Find the biaxial strain in the (10-10) plane at which SnS2 (CdI2 type) has a density of 4.51 g/cm³, within 0.01 g/cm³. The runs use r2SCAN+rVV10 in VASP. Only the settings -1.6, -0.8, 0, +0.8 and +1.6 % can be used for runs.

Start at 0 %: the result is 4.39 g/cm³. The value is too low. We know that stretching a crystal usually lowers its density, so −1.6 % is the setting to try, and it yields 4.51 g/cm³. The result meets the target 4.51 g/cm³ within the tolerance, so no further run is needed.